For CdSn2PbS4 (C2/m), the biaxial strain in the (100) plane is sought at which the density equals 6.335 g/cm³ to within 0.008 g/cm³. The density is calculated with LDA using CP2K. No settings other than -2.25, -1.5, -0.75 and 0 % could be computed in this series.

A first calculation was made at 0 %. It gave 6.269 g/cm³.

The present result is too low, and because stretching a crystal usually lowers its density, the appropriate side of the range is clear. The next run, at -1.5 %, returned 6.350 g/cm³.

Since the results at -1.5 % and 0 % bracket the target, -0.75 % was chosen next. The result was 6.309 g/cm³.

No available setting gives a result within the tolerance. The two settings on either side of the target of 6.335 g/cm³ are -1.5 % and -0.75 %, and the closer of them is -1.5 %, which gave 6.350 g/cm³. Linear interpolation between their results indicates a setting of about -1.23 %.

The table below records each of these runs in the sequence in which it was performed.

| strain (%) | density (g/cm³) |
|---|---|
| 0 | 6.269 |
| -1.5 | 6.350 |
| -0.75 | 6.309 |